### Finding a crystal with a set volume per atom among crystals that contain phosphorus

Runs with rVV10 in Quantum ESPRESSO 7.5 are used to find a crystal with a volume per atom of 31.180 Å³, within 0.400 Å³. There are 13 crystals that contain phosphorus to choose from, and they are calculated one at a time.

The following table gives the mean atomic mass of each candidate, known beforehand.

```
candidate	mean atomic mass (u)
BP (P-6m2)	20.89
AlB2PN2 (Cm)	17.93
InP (zinc blende)	72.90
AlAs2P (P-3m1)	51.95
GaAsP2S6 (R3)	39.90
GaAsP2Se6 (R3)	68.04
AlBP2 (P-6m2)	24.93
CaPd2P2 (I4/mmm)	62.97
GaAsP2Te6 (R3)	97.22
Al6As3P2N (P31m)	38.55
GeP (C2/m)	51.80
BP (Fmm2)	20.89
GaP (wurtzite)	50.35
```

Within crystals that contain phosphorus, the volume per atom is mostly larger where the mean atomic mass is higher. This rule from earlier results directs the search. The first candidate is AlB2PN2. Its volume per atom comes out as 13.734 Å³. Too low a value calls for a higher mean atomic mass. The next candidate is InP, at 72.90 u. The result is 26.529 Å³. A straight line through the last two results puts the target at a mean atomic mass of about 92.88 u. Among the remaining candidates, GaAsP2Te6 comes nearest, at 97.22 u. It gives 31.143 Å³. This is within the tolerance. This crystal is the one sought.